A band gap of 3.1 eV, to within 0.2 eV, is sought among 9 crystals of space group Cm. One candidate at a time is calculated with WC in GPAW.

Values of the mean nearest-neighbour distance are available for all candidates from earlier calculations. They are set out in the following table.

| candidate | mean nearest-neighbour distance (Å) |
|---|---|
| AlGa3Te2S4 | 2.3515 |
| AlGa3AsP3 | 2.3817 |
| GeC | 1.8526 |
| Al3GaTe2S4 | 2.3410 |
| Al3GaAs3P | 2.4164 |
| KPH2SeO3 | 1.5365 |
| KPH2SO3 | 1.5022 |
| Al3As2P | 2.4072 |
| GaIn3Sb2As2 | 2.5968 |

The choice is guided by earlier results for crystals of space group Cm, in which the band gap is mostly smaller where the mean nearest-neighbour distance is larger.

The first crystal calculated is GeC, with a band gap of 0.0 eV.

As the value lies below the target, KPH2SO3 is selected, having a smaller mean nearest-neighbour distance of 1.5022 Å. It gives 4.6 eV.

By a straight line through the last two points, the target lies near a mean nearest-neighbour distance of 1.6165 Å. KPH2SeO3, with 1.5365 Å, comes closest and gives 3.9 eV.

On the basis of the results obtained and the rule by which the search was guided, the wanted crystal is expected to have a mean nearest-neighbour distance between 1.5365 Å and 1.8526 Å. No untried candidate falls within this range, and the search is therefore closed without a match. The closest result, 3.9 eV, was obtained for KPH2SeO3.